**Candidates among crystals of space group C2/c for a set formation energy**

PBE calculations in VASP are run on 12 crystals of space group C2/c, one at a time, until one shows a formation energy of −1.72 eV/atom within 0.06 eV/atom.

Known volumes per atom from earlier calculations, one per candidate:

| candidate | volume per atom (Å³) |
|---|---|
| SmNi2B2 | 12.5 |
| CdCoO3 | 11.5 |
| ScAuO3 | 13.4 |
| MgZnGe2O6 | 11.6 |
| Ta2NbC3 | 11.2 |
| La2AlCo2B2 | 16.2 |
| Li5GeP3 | 16.7 |
| BaNi4Sb6 | 22.5 |
| Y2Cr3Ge5 | 17.7 |
| HfSi2O6 | 13.0 |
| Dy2Co3Ge5 | 16.3 |
| TiSiGe | 15.2 |

The choice follows a trend from earlier results for crystals of space group C2/c: where the volume per atom is larger, the formation energy is mostly higher as well. MgZnGe2O6 is calculated first and gives −1.85 eV/atom. To raise the value, the next choice has a larger volume per atom: HfSi2O6, with 13.0 Å³, giving −3.04 eV/atom. Contrary to what its volume per atom suggests, the value for HfSi2O6 moved away from the target. Factors other than the volume per atom matter, and the search goes on. Since the value falls short of the target, we pick Li5GeP3, with a larger volume per atom of 16.7 Å³. Its result is −0.54 eV/atom. A linear estimate from the last two results places the target near a volume per atom of 15.0 Å³. The closest candidate left is TiSiGe, at 15.2 Å³, which yields −0.46 eV/atom. The result for TiSiGe moved away from the target, against the rule of thumb, so the volume per atom is not all that counts. The search continues. To bring the value down, the next choice has a smaller volume per atom: ScAuO3, with 13.4 Å³, giving −1.74 eV/atom. This crystal is the match, and the search concludes.